## Tuning the Fermi velocity of MnNiSb (half-Heusler) by biaxial strain in the (001) plane

This search looks for the biaxial strain in the (001) plane that gives MnNiSb (half-Heusler) a Fermi velocity of 8.038 ×10⁵ m/s, within 0.020 ×10⁵ m/s. All runs use r2SCAN in VASP. The crystal structures were relaxed beforehand with PBEsol. The choice is limited to 0, +0.75, +1.5 and +2.25 %. Runs at other settings are not possible.

Starting point: 0 %. Result: 8.173 ×10⁵ m/s.

An extreme setting was used for the first run. The value it gave was too high. The search can only move one way from there. +0.75 % came next. It gave 8.045 ×10⁵ m/s. The value is within the tolerance. The target was 8.038 ×10⁵ m/s. Runs made: two runs.